This search covers 17 crystals of three elements. The target is a minimum direct gap of 2.3 eV, within 0.1 eV. LDA calculations in VASP 6.6.1 are run for one candidate at a time. Earlier calculations provide one mean nearest-neighbour distance per candidate. The table lists these values.

<table>
<tr><th>candidate</th><th>structure</th><th>mean nearest-neighbour distance (Å)</th></tr>
<tr><td>AlInO3</td><td>Cm</td><td>1.89</td></tr>
<tr><td>ZrSi3O8</td><td>R3m</td><td>1.63</td></tr>
<tr><td>InAlN2</td><td>Cm</td><td>1.95</td></tr>
<tr><td>Mg3Te2Se</td><td>P3m1</td><td>2.65</td></tr>
<tr><td>ScTaO4</td><td>I-4m2</td><td>1.98</td></tr>
<tr><td>Zr3HfO8</td><td>C222</td><td>2.05</td></tr>
<tr><td>CaMg4O5</td><td>Immm</td><td>2.09</td></tr>
<tr><td>MoTeS</td><td>P6_3mc</td><td>2.50</td></tr>
<tr><td>Si2GeO6</td><td>C2</td><td>1.63</td></tr>
<tr><td>ZrGeO4</td><td>I4_1/a</td><td>1.85</td></tr>
<tr><td>Al3InN4</td><td>Pm-3m</td><td>2.11</td></tr>
<tr><td>MgZn4S5</td><td>I-4m2</td><td>2.31</td></tr>
<tr><td>BaTiO3</td><td>P4mm</td><td>2.09</td></tr>
<tr><td>LiNbO3</td><td>R-3c</td><td>1.94</td></tr>
<tr><td>Si3Ge3N8</td><td>C2</td><td>1.75</td></tr>
<tr><td>Al3BSb4</td><td>P-4m2</td><td>2.53</td></tr>
<tr><td>Ca4P2O</td><td>I4/mmm</td><td>2.48</td></tr>
</table>

Earlier results indicate a rule for crystals of three elements. Those with a larger mean nearest-neighbour distance mostly show a smaller minimum direct gap. The search relies on this rule. The search begins with CaMg4O5, which gives a minimum direct gap of 4.4 eV. The result exceeds the target. So we choose Al3BSb4, whose mean nearest-neighbour distance is larger at 2.53 Å. Its result is 0.2 eV. From a linear estimate through the last two points, the target lies at a mean nearest-neighbour distance of about 2.31 Å. MgZn4S5, at 2.31 Å, comes closest and returns 2.3 eV. This crystal meets the requirement. The search ends after three runs.